Finding the pressure that gives HfSiO4 (I4_1md) the wanted lattice parameter a

I searched for the pressure that gave HfSiO4 (I4_1md) a lattice parameter a of 6.2584 Å within 0.0090 Å, calculating each setting with r2SCAN in VASP. I was limited to runs at 0, 5, 10, 15 and 20 GPa, so no intermediate settings were tried.

At 5 GPa, the first result was 6.3285 Å. With the result too high, I used the fact that pressure usually shortens the lattice parameters to pick the side of the next step. 15 GPa gave 6.2381 Å. The results at 5 GPa and 15 GPa bracketed the target, so I ran 10 GPa next, between them, and got 6.2810 Å. No setting hit the target. The results for 10 GPa and 15 GPa, which are neighbours among the available settings, bracketed 6.2584 Å, but neither was within the tolerance. The closest was 15 GPa at 6.2381 Å, and a straight line between the two results reaches the target at about 12.6 GPa.